This search looks for the pressure at which the lattice parameter a of Ni3Ag3Sn2 (P4mm) equals 3.962 Å, with a tolerance of 0.003 Å. The calculations are done with PBEsol in VASP. No setting other than 0, 2, 4 and 6 GPa is available for a run.

The first run, at 0 GPa, gives 4.015 Å.

It is established that pressure usually shortens the lattice parameters. With the value so far too high, the search continues at 4 GPa. The result is 3.979 Å.

A linear estimate from the last two results puts the target near 5.9 GPa. The closest setting available, 6 GPa, gives 3.962 Å.

This is within the tolerance, and the search ends.